Here the density of TiSiC2 (P3m1) should come out at 3.448 g/cm³, within 0.004 g/cm³. The unknown is the strain along [1-100] under uniaxial stress. We search for it with PBE runs in GPAW. Calculations can be run at 0, +1.5, +3 and +4.5 %, and at no other setting.

We start at +1.5 %. The result is 3.474 g/cm³. So far the value is too high. Since stretching a crystal usually lowers its density, the search moves to +4.5 %. The result is 3.420 g/cm³. Fit a straight line to the last two points. It meets the target at about +2.9 %. So the next run is at +3 %, the nearest setting, and gives 3.446 g/cm³. The target is met, so the search finishes.

The table below lists every run described above, in the order in which they were made.

```
strain (%)  density (g/cm³)
1.5                   3.474
4.5                   3.420
3                     3.446
```